**Finding the shear strain between [100] and [001] that gives Al2AsP (P-4m2) the right band gap**

Calculations with PBE in VASP are used to track down the shear strain between [100] and [001] at which the band gap of Al2AsP (P-4m2) comes to 1.21 eV, allowing a margin of 0.01 eV. Because runs can only be performed at 0, +1.8, +3.6 and +5.4 %, the question comes down to choosing among these settings.

The first run, at +5.4 %, gives 1.01 eV. The search began at the edge of the range, where the result turned out too low. That narrowed the options to settings on one side only, and the following run, with +1.8 %, gives 1.21 eV. This is within the tolerance of the target value, so no further runs are needed.